The mean nearest-neighbour distance of crystals that contain antimony: a search for a wanted value

Here we search 14 crystals that contain antimony for a mean nearest-neighbour distance of 2.796 Å, allowing 0.040 Å. The calculations use PBE+D3(BJ) in the unnamed plane-wave code and treat one candidate at a time. The table below lists the mean atomic mass of each candidate, which is already known.

| candidate | mean atomic mass (u) |
|---|---|
| Sb4Te3S3 (C2/m) | 96.6 |
| BiSbSe2S (R3m) | 104.1 |
| BiSbTe3 (R3m) | 142.7 |
| TaSbC2 (R3m) | 81.7 |
| Bi4Sb2Te9 (Cm) | 148.5 |
| Sr2MgFe2Sb2O8 (I4/mmm) | 45.5 |
| Sb4Se3S3 (P2/m) | 82.0 |
| Sc2Sb2Te3S3 (C2/m) | 81.2 |
| BiSb3Te4Se2 (Cm) | 124.3 |
| BiSbTeSe2 (R3m) | 123.3 |
| NbSbC2 (R3m) | 59.7 |
| NbSbS4 (I-4) | 57.2 |
| ScSbTe3 (P2/m) | 109.9 |
| VSbC2 (R3m) | 49.2 |

To choose among the candidates, we use a trend seen in earlier results for crystals that contain antimony: those with a higher mean atomic mass mostly show a larger mean nearest-neighbour distance.

For BiSbTe3, the first crystal we calculate, the mean nearest-neighbour distance is 3.062 Å. We are above the target, and a crystal with a lower mean atomic mass comes next: BiSbTeSe2, at 123.3 u. Its result is 2.939 Å. The last two results give a linear estimate. The target should lie at a mean atomic mass of about 100.7 u. Among those left, BiSbSe2S is closest at 104.1 u. It yields 2.811 Å. The result lies within the tolerance, which makes this the crystal sought. No further candidates need to be checked.